Using PBE in VASP, we looked for the strain along [010] under uniaxial stress at which the volume per atom of AlGa2As3 (Imm2) equals 23.89 Å³ to within 0.02 Å³. Because runs can only be done at -0.8, 0, +0.8 and +1.6 %, the question has to be settled at one of these settings.

The first run, at 0 %, gives 23.68 Å³. Our current value is too low. Physics points the way here: stretching a crystal usually gives it more volume. Following that, we moved to +1.6 % and obtained 23.88 Å³. That is close enough to the target of 23.89 Å³, and no further runs are needed.